The target is a minimum direct gap of 1.72 eV, with a tolerance of 0.20 eV, among 10 crystals that contain nitrogen. Each candidate is calculated separately with revPBE in GPAW. The crystal structures were relaxed with PBE beforehand, and these calculations use those geometries. Here is the mean atomic mass for all candidates, which was known beforehand.

| candidate | mean atomic mass (u) |
|---|---|
| Y3AlIn2N6 (P4mm) | 50.6 |
| NbN (I4_1md) | 53.5 |
| MgSiN2 (Pna2_1) | 20.1 |
| ZrSi5N8 (Pm) | 24.6 |
| HfSi5N8 (Pm) | 30.8 |
| YAl2GaN4 (P3m1) | 33.6 |
| Si2GeN4 (P2_1/m) | 26.4 |
| AlGa2N3 (Imm2) | 34.7 |
| BN (wurtzite) | 12.4 |
| AlGaIn2N4 (Cm) | 47.8 |

In earlier results for crystals that contain nitrogen, the mean atomic mass and the minimum direct gap mostly move in opposite directions. A higher mean atomic mass therefore points to a smaller minimum direct gap, and that guides the choice.

1. For NbN, the first candidate, the result is 0.66 eV.
2. The result is below the target, so I moved to a crystal with a lower mean atomic mass, namely AlGaIn2N4 at 47.8 u. It gives 0.77 eV.
3. Since the value falls short, a candidate with a lower mean atomic mass comes next. That is AlGa2N3 (34.7 u), which gives 2.38 eV.

The closest we got was 2.38 eV for AlGa2N3. Based on the computed values and the rule the search followed, the mean atomic mass we are looking for should lie between 34.7 u and 47.8 u. There is no untried candidate in that range, so the search stops here.